The question here concerns MgZnBrN (R3m): for what pressure is its volume per atom equal to 14.76 Å³, within 0.01 Å³? I address it with r2SCAN+rVV10, as implemented in VASP. Calculations are available only at the following settings: 0, 0.5, 1 and 1.5 GPa.

A first calculation at 1 GPa yields 14.67 Å³.

It is known that pressure lowers the volume per atom. With the current value too low, this points me towards 0 GPa, where the result is 14.86 Å³.

The straight line through the previous two results meets the target near 0.53 GPa. I chose 0.5 GPa as the closest setting and obtained 14.76 Å³.

This meets the target of 14.76 Å³ within the tolerance, which concludes the search.

For reference, I collect every run from this section in the following table, in the order in which they were carried out.

```
pressure (GPa),volume per atom (Å³)
1,14.67
0,14.86
0.5,14.76
```